**Which of the crystals of space group R-3m that contain selenium has the density I want?**

The aim is a crystal with a density of 7.948 g/cm³, within 0.100 g/cm³, chosen from 14 crystals of space group R-3m that contain selenium. Candidates are calculated one by one with SevenNet-l3i5 in SevenNet 0.13.0. The table below lists the mean atomic mass of each candidate, which is already known.

```
candidate    mean atomic mass (u)
GeSnSe2                        87
Cd2SeO                         80
Gd2PSe                        106
Eu2TeSe                       128
AgAsSe2                        85
MgZn3Se4                       67
Cd2TeSe                       108
LaCuSe2                        90
Pb2TeSe                       155
AlCuSe2                        62
LuSeF                          91
SnPb4Se5                      134
GeSb2Te2Se2                   104
Gd2SeO                        102
```

Earlier results tell me that, for crystals of space group R-3m that contain selenium, the density mostly follows the mean atomic mass. This guides which candidate I try next.

To begin, I calculate SnPb4Se5 and obtain a density of 7.521 g/cm³.

The result is too low. The next candidate should have a higher mean atomic mass, so I take Pb2TeSe, with 155 u, and obtain 7.889 g/cm³.

That is within the tolerance, so this is the crystal I was looking for.